We look for a crystal among 16 crystals that contain tin whose density is 9.3 g/cm³, within 0.2 g/cm³. The density is calculated with r2SCAN, using VASP, for one candidate after the other.

Before the search begins, the mean atomic mass is known for every candidate. The table lists these values.

```
candidate             mean atomic mass (u)
AlSn2BiO6 (Fm-3m)                    56.94
KAgSnF6 (F-43m)                      42.19
Cu4Hg2GeSnSe8 (Amm2)                 92.40
GeSnSe2 (Cm)                         87.32
Ba3Nb2SnO9 (P4/mmm)                  57.37
SnO2 (P3_121)                        50.24
Ca2ZrSnS6 (P2_1/c)                   48.25
Be2SiSnSb4 (I-4)                     81.48
CuAg3Au2Sn6 (R-3)                   124.45
CuAgSn (R3m)                         96.71
Zn2Sn2As3P (C2)                      77.99
BaAl2SnO6 (R32)                      40.60
Cd4GeSn3As8 (C2)                     92.36
CuAu2Sn3 (Cm)                       135.60
Sn3Pb4Se7 (R-3m)                    124.12
GeSn (Fmmm)                          95.67
```

Among crystals that contain tin, earlier results suggest that the density is mostly higher when the mean atomic mass is higher. The search makes use of this trend. We begin with CuAgSn. Its density comes out as 8.7 g/cm³. That is too low. Moving to a higher mean atomic mass, we take Sn3Pb4Se7, whose mean atomic mass is 124.12 u. Its result is 7.3 g/cm³. Against the rule of thumb, Sn3Pb4Se7 took us further from the target. The mean atomic mass is clearly not the only factor, so the search continues. Since the result is below the target, we look for a higher mean atomic mass. CuAu2Sn3, at 135.60 u, gives 10.4 g/cm³. Drawing a straight line through the previous two points, the target should be near a mean atomic mass of 131.53 u. The nearest remaining candidate is CuAg3Au2Sn6, at 124.45 u, which gives 9.2 g/cm³. That is close enough to 9.3 g/cm³, and the search among the crystals is complete.